**On the strain along [11-20] under uniaxial stress required for a given volume per atom of NiO (R-3m)**

The question considered here is which strain along [11-20] under uniaxial stress gives NiO (R-3m) a volume per atom of 8.722 Å³, to within 0.004 Å³. It is answered with PBEsol calculations carried out in VASP. The set of settings at which calculations were possible is limited to -2, -1, 0, +1 and +2 %.

A first run is made at 0 %, giving 8.743 Å³. The search has so far produced a value that is too high. As stretching a crystal usually gives it more volume, the next run is made at -2 %, which returns 8.698 Å³. The last two results, joined by a straight line, indicate a setting of about -0.9 %. The next run uses the closest available value, -1 %, and gives 8.721 Å³. This value meets the target of 8.722 Å³ within the tolerance, so no further runs are required.